Which crystal, of 9 crystals of space group Cmmm, reaches a mean nearest-neighbour distance of 2.11 Å, within 0.01 Å? Candidates are calculated singly with r2SCAN+SOC in the unnamed code. Known mean atomic mass of the candidates:

\begin{tabular}{lr}
\hline
candidate & mean atomic mass (u) \\
\hline
ZrMo3N4 & 54.4 \\
Ti4CN3 & 30.7 \\
Hf4CN3 & 96.0 \\
Mo4C3 & 60.0 \\
AlWS4 & 56.5 \\
Ti4C3 & 32.5 \\
Sc3GaN4 & 32.6 \\
Zr4CN3 & 52.4 \\
Hf2TaN & 138.0 \\
\hline
\end{tabular}

Among crystals of space group Cmmm, a higher mean atomic mass has mostly gone with a larger mean nearest-neighbour distance in earlier results. The choice follows this trend.

First: ZrMo3N4. Result: 2.15 Å.

Above the target. Sc3GaN4 has a lower mean atomic mass, 32.6 u, and gives 2.19 Å.

The result for Sc3GaN4 moved away from the target, against the rule of thumb. So the mean atomic mass is not all that counts. The search continues. Since the value is too high, Ti4CN3 is tried next for its lower mean atomic mass of 30.7 u. It gives 2.12 Å.

This crystal meets the target of 2.11 Å, and the search ends after three runs.